**Finding the biaxial strain in the (001) plane that gives SnO2 (I4_1/amd) a chosen electronic permittivity**

At which biaxial strain in the (001) plane does the electronic permittivity of SnO2 (I4_1/amd) come to 4.29, within 0.01? We answer this with PBEsol calculations in the unnamed code. Only the following settings can be computed: -1.2, 0, +1.2 and +2.4 %.

We start at 0 %. The result is 4.25. The value lies below the target. The direction is not yet known. So we try −1.2 %, which gives 4.21. Draw a straight line through the last two points. It meets the target near +1.2 %. At +1.2 %, the closest setting, we get 4.29. This is within the tolerance. The search ends.